At what pressure does the band gap of BaMgSe2 (R-3m) reach 2.252 eV within 0.020 eV? Runs with LAK in VASP settle this. The crystal structures had been relaxed beforehand with PBE. Calculations are available only at 0, 2, 4 and 6 GPa, so the answer must be chosen from these settings.

A first calculation at 0 GPa yields 2.359 eV.

The value from the first run, made at a limiting setting, exceeds the target. The search therefore continues on the only side left, where 2 GPa gives 2.254 eV. The result is within the tolerance, which ends the search after two runs.